This exercise looks for a Young's modulus of 106.5 GPa, within 6.0 GPa, among 10 crystals with the wurtzite structure. Candidates are run one after the other with AM05 in SIESTA 5.4.2. The table below lists the mean nearest-neighbour distance of each candidate from earlier calculations.

```
candidate,mean nearest-neighbour distance (Å)
AlN,1.8942
GaSb,2.6652
BSb,2.2728
CdTe,2.8365
AlSb,2.6789
CdSe,2.6612
GaAs,2.4673
CdS,2.5422
InP,2.5618
InN,2.1716
```

Earlier results for crystals with the wurtzite structure show that those with a larger mean nearest-neighbour distance mostly have a lower Young's modulus. This guides the choice of the next candidate.

First we calculate BSb: the Young's modulus is 201.0 GPa. Since the value is above the target, the next choice is CdS, whose mean nearest-neighbour distance is larger at 2.5422 Å. The result is 45.8 GPa. A straight line through the last two results puts the target at a mean nearest-neighbour distance of about 2.4368 Å. Of those left, GaAs comes nearest (2.4673 Å), and it gives 104.3 GPa. The result matches the target of 106.5 GPa, so this is the crystal sought. The search ends after three runs.